MgZnO2 (P3m1): the biaxial strain in the (0001) plane that gives a chosen mean nearest-neighbour distance

The mean nearest-neighbour distance of MgZnO2 (P3m1) should reach 1.966 Å within 0.001 Å. The biaxial strain in the (0001) plane is varied to find the point. Method: LDA, program: CP2K. The available settings are -2, -1, 0 and +1 %. No others can be run.

Starting point: 0 %. Result: 1.959 Å.

Current value: too low. Since stretching a crystal usually moves its atoms apart, the search moves toward +1 %. The run at +1 % gives 1.966 Å.

This is within the tolerance. The search ends here.